## Finding the pressure that gives Al7Co2Cu3Ru2 (P4mm) a target lattice parameter c

This workflow looks for the pressure that brings the lattice parameter c of Al7Co2Cu3Ru2 (P4mm) to 19.90 Å, with a tolerance of 0.02 Å. The calculations use PET-OMat-S in UPET. Only the settings 0, 3, 6, 9 and 12 GPa can be computed.

The search starts at 0 GPa, where the result is 20.22 Å. Because pressure usually shortens the lattice parameters, and the value so far is too high, the workflow moves to 3 GPa. This run gives 20.10 Å.

A straight line through the last two runs reaches the target at about 8.0 GPa. The nearest available setting is 9 GPa, which gives 19.89 Å. This result is within the tolerance, so the search ends here.